**Crystals of space group P4/nmm that contain silver: search for a prescribed formation energy**

Among 14 crystals of space group P4/nmm that contain silver, which one has a formation energy of −0.14 eV/atom, to within 0.02 eV/atom? Candidates are calculated one after the other with PET-OMat-S in UPET 0.3.1.

Values of the mean nearest-neighbour distance from earlier calculations are available for each candidate and are shown in the table below.

| candidate | mean nearest-neighbour distance (Å) |
|---|---|
| Ag2AuPdSn2 | 2.8021 |
| NaAgSe | 2.8771 |
| ScAgC2 | 1.8164 |
| ZrAg | 2.9228 |
| MnAgAs | 2.5900 |
| InAgSe2 | 2.7603 |
| CoNiCu4Ag2 | 2.6220 |
| BeAgP | 2.3495 |
| ZrAgGe2 | 2.7878 |
| NiAg2Sn | 2.7341 |
| CoCu4Ag2Rh | 2.6219 |
| AgPb | 3.0109 |
| CoAg2Sn | 2.7273 |
| CuAg | 2.6076 |

The selection of candidates is guided by earlier results for crystals of space group P4/nmm that contain silver, in which a larger mean nearest-neighbour distance mostly goes with a lower formation energy.

For MnAgAs, the first crystal considered, the calculation gives 0.10 eV/atom.

Being above the target, this result points to a crystal with a larger mean nearest-neighbour distance. ZrAg, whose mean nearest-neighbour distance is 2.9228 Å, gives −0.14 eV/atom.

This is the crystal that was sought, and the search concludes here.